We search among 14 crystals that contain oxygen for one with a band gap of 2.5 eV within 0.2 eV, computing one candidate after the other with LDA in VASP. Earlier calculations give the formation energy of each candidate, as the following table lists.

```json
[
  {"candidate": "Nb2O5 (Pbam)", "formation energy (eV/atom)": -2.93},
  {"candidate": "Ga2CdSnO6 (P-6m2)", "formation energy (eV/atom)": -1.51},
  {"candidate": "CaCo2O4 (Cmcm)", "formation energy (eV/atom)": -1.92},
  {"candidate": "Ca2MgO3 (P-3m1)", "formation energy (eV/atom)": -3.25},
  {"candidate": "MgZnAl4O8 (F-43m)", "formation energy (eV/atom)": -3.24},
  {"candidate": "TiVO3 (R3c)", "formation energy (eV/atom)": -3.02},
  {"candidate": "InBiTeO2 (I4mm)", "formation energy (eV/atom)": -1.15},
  {"candidate": "WMoO5 (Amm2)", "formation energy (eV/atom)": -2.39},
  {"candidate": "Na2H2SeO (Pm)", "formation energy (eV/atom)": -1.03},
  {"candidate": "ZrSnPb2S2O4 (I4/m)", "formation energy (eV/atom)": -1.72},
  {"candidate": "La2Hf3Ag2O10 (I4/mmm)", "formation energy (eV/atom)": -3.14},
  {"candidate": "Li2TaNbO6 (Amm2)", "formation energy (eV/atom)": -2.80},
  {"candidate": "PbO2 (rutile)", "formation energy (eV/atom)": -1.19},
  {"candidate": "ScVPb2O6 (Amm2)", "formation energy (eV/atom)": -2.51}
]
```

To choose candidates, we use a trend from earlier results: among crystals that contain oxygen, a higher formation energy mostly comes with a smaller band gap.

The first candidate is WMoO5, and its band gap comes out as 0.0 eV.

The value lies below the target, so the next candidate has a lower formation energy: Ca2MgO3 at -3.25 eV/atom, giving 3.8 eV.

A linear estimate from the last two results suggests a formation energy of roughly -2.96 eV/atom. The closest remaining candidate is Nb2O5 (-2.93 eV/atom), which yields 2.5 eV.

The answer is Nb2O5: its value of 2.5 eV meets the target of 2.5 eV after three runs.